# InCuSe2 (I-42d): the biaxial strain in the (001) plane needed for a target density

For InCuSe2 (I-42d), the biaxial strain in the (001) plane is sought that brings the density to 5.747 g/cm³, within 0.006 g/cm³, using PBEsol calculations in the unnamed code. No setting other than -1.5, -0.75, 0, +0.75 and +1.5 % can be run.

The first run, at 0 %, gives 5.801 g/cm³. So far the result is too high. Because stretching a crystal usually lowers its density, the search moves to +0.75 %. The result there is 5.773 g/cm³. By a linear estimate the target lies at about +1.45 %. The run at +1.5 %, the nearest setting, gives 5.746 g/cm³. The result lies close enough to 5.747 g/cm³, within the tolerance, and the search is complete.